Task: among 9 crystals that contain fluorine, find one with a density of 7.917 g/cm³, within 0.100 g/cm³. Method: WC. Program: ABINIT 10.8.3. One candidate per run. The mean atomic mass is already known for each candidate:

| candidate | mean atomic mass (u) |
|---|---|
| CsF (rock salt) | 76.0 |
| SrF2 (fluorite) | 41.9 |
| RbMgF3 (cubic perovskite) | 33.4 |
| BaHgF4 (R-3m) | 69.0 |
| CaF2 (fluorite) | 26.0 |
| CdF2 (fluorite) | 50.1 |
| PbF2 (fluorite) | 81.7 |
| MgAgF3 (cubic perovskite) | 37.8 |
| BaF2 (fluorite) | 58.4 |

For crystals that contain fluorine, earlier results link mean atomic mass and density. A higher mean atomic mass mostly comes with a higher density. The choice below follows this.

CdF2 is calculated first. The density is 6.404 g/cm³. Below the target. Next candidate: CsF, with a higher mean atomic mass of 76.0 u. Result: 4.732 g/cm³. CsF moved the value away from the target, against the rule of thumb. The mean atomic mass alone does not decide the result. The search continues. Since the value is too low, we choose PbF2, with a higher mean atomic mass of 81.7 u, and obtain 7.931 g/cm³. It meets the target of 7.917 g/cm³ within the tolerance. The search stops after three runs.